The task is to find, among 15 crystals of space group P-3m1, one with a Young's modulus of 190.12 GPa ± 20.00 GPa. Candidates are calculated one after another with HSE06 in the unnamed plane-wave code. Earlier calculations give the volume per atom for every candidate, as the following table shows.

```json
[
  {"candidate": "Y3Mg2Al", "volume per atom (Å³)": 25.94},
  {"candidate": "BaSrLi2Bi2", "volume per atom (Å³)": 31.26},
  {"candidate": "WMo3N4", "volume per atom (Å³)": 9.81},
  {"candidate": "AlAg", "volume per atom (Å³)": 16.98},
  {"candidate": "Zr2VC3", "volume per atom (Å³)": 11.41},
  {"candidate": "TaMo3N4", "volume per atom (Å³)": 9.97},
  {"candidate": "TiMo3N4", "volume per atom (Å³)": 9.68},
  {"candidate": "VMo3N4", "volume per atom (Å³)": 9.45},
  {"candidate": "Y2S3", "volume per atom (Å³)": 23.33},
  {"candidate": "AlGa2Co2", "volume per atom (Å³)": 13.20},
  {"candidate": "Y2Se3", "volume per atom (Å³)": 26.80},
  {"candidate": "CrMoP2", "volume per atom (Å³)": 13.00},
  {"candidate": "BaCaLi2Bi2", "volume per atom (Å³)": 29.32},
  {"candidate": "Al3Co2", "volume per atom (Å³)": 13.16},
  {"candidate": "Y2O3", "volume per atom (Å³)": 13.45}
]
```

For crystals of space group P-3m1, earlier results suggest that the volume per atom and the Young's modulus mostly move in opposite directions. Candidates with a larger volume per atom are therefore expected to have a lower Young's modulus. Starting with Y2Se3, the calculated Young's modulus is 36.19 GPa. The value is too low. We move to a smaller volume per atom and take Y2S3 (23.33 Å³), which gives 44.35 GPa. Since the value is too low, the next crystal should have a smaller volume per atom. The choice is AlAg, at 16.98 Å³, and it yields 75.73 GPa. The value is too low, so the search turns to a smaller volume per atom: AlGa2Co2, at 13.20 Å³, gives 192.21 GPa. This value satisfies the tolerance, and the search among the crystals stops with this one.